## The electron affinity of films with (10-11) faces that contain oxygen and the search for a target value

This part of the report searches 8 films with (10-11) faces that contain oxygen for one with an electron affinity of 4.549 eV, within 0.200 eV, and the electron affinity of each candidate is calculated in turn with PBE in GPAW.

Earlier calculations provide the band gap of all the candidates, and these values are collected in the following table.

| candidate | crystal structure | film | band gap (eV) |
|---|---|---|---|
| TiO2(10-11) | P3_121 | 7.8 Å | 3.37 |
| In2O3(10-11) | R-3c | 6.9 Å | 1.65 |
| Sc2O3(10-11) | R-3c | 8.9 Å | 3.54 |
| GeO2(10-11) | P3_221 | 10.5 Å | 0.97 |
| NaSbO3(10-11) | R-3 | 18.0 Å | 1.79 |
| MgSiO3(10-11) | R-3 | 7.9 Å | 3.12 |
| Al2O3(10-11) | R-3c | 6.0 Å | 4.78 |
| ZnSnO3(10-11) | R-3 | 8.9 Å | 1.27 |

Previous results for films with (10-11) faces that contain oxygen reveal a tendency for a larger band gap to accompany a smaller electron affinity, and the candidates were chosen with this in mind.

1. The first calculation was done for In2O3(10-11), and the result is 6.197 eV.
2. This is too high, so the next candidate should have a larger band gap: MgSiO3(10-11), with a band gap of 3.12 eV, which gives 2.390 eV.
3. The result is too low, which points to a smaller band gap. The next candidate is therefore NaSbO3(10-11), with a band gap of 1.79 eV, and it gives 4.513 eV.

This is close enough to the target of 4.549 eV, so this crystal is the one that was sought, found after three runs.